Target: an electron affinity of 4.25 eV ± 0.01 eV for La2GeBr2 (single layer). The setting varied is biaxial strain in its plane, and each run is a TPSS calculation in VASP 6.6.1. The available settings are limited to 0, +0.8, +1.6 and +2.4 %.

A first calculation at 0 % returns 4.30 eV.

The first run used a setting at one end of the available range, and its value was too high. Only settings on one side therefore remain, and the next is +1.6 %, which gives 4.20 eV.

The last two runs, joined by a straight line, point to about +0.80 %. Taking the nearest available setting, +0.8 %, gives 4.25 eV.

This is within the tolerance of the target, so the search ends here.